The aim is to find the strain along [001] under uniaxial stress at which Li3PO4 (Pmn2_1) attains a volume per atom of 10.206 Å³ (tolerance 0.007 Å³). Calculations with MACE-MPA-0 in MACE are used to answer this. Calculations are available only at the following settings: 0, +0.8, +1.6 and +2.4 %.

The run at 0 % returns 10.158 Å³. At this stage the result is too low. It is known that stretching a crystal usually gives it more volume. The search therefore moves to +0.8 %, where the value is 10.205 Å³. This meets the target within the tolerance. The search concludes after two runs.